Matching a wanted band gap within crystals that contain nitrogen

The aim is to find, among 9 crystals that contain nitrogen, a crystal with a band gap of 2.975 eV, accepted within 0.200 eV. Each candidate is calculated separately with PBE0@PBE, using GPAW 26.7.0. The crystal structures used here were relaxed beforehand with PBEsol. The mean atomic mass of each candidate is already known and is listed below.

\begin{tabular}{lrr}
\hline
candidate & structure & mean atomic mass (u) \\
\hline
Nb3N5 & Cmcm & 43.59 \\
AlGa2In3N6 & P31m & 49.58 \\
Hf3N4 & Fd-3m & 84.50 \\
AlN & wurtzite & 20.49 \\
NaPN2 & I-42d & 20.49 \\
ZnSiN2 & R3m & 30.37 \\
MgPbN2 & R-3m & 64.88 \\
Al2GaN3 & Cm & 27.62 \\
Al2GaIn3N6 & Cm & 46.02 \\
\hline
\end{tabular}

The choice of candidates is guided by earlier results for crystals that contain nitrogen: there, a higher mean atomic mass mostly comes with a smaller band gap.

The first calculation is for Al2GaN3. Its band gap comes out as 5.267 eV. Since the value is too high, a candidate with a higher mean atomic mass is chosen next. This is AlGa2In3N6, whose mean atomic mass is 49.58 u, and its result is 2.268 eV. From the last two points, a straight line predicts a mean atomic mass of roughly 44.40 u. The nearest remaining crystal is Nb3N5, with 43.59 u. It yields 2.620 eV. The last two results, joined by a straight line, meet the target at a mean atomic mass of about 37.55 u. Of the remaining crystals, ZnSiN2 (30.37 u) is closest. It gives 2.898 eV. The search is complete after four runs, because this crystal matches the target within the tolerance.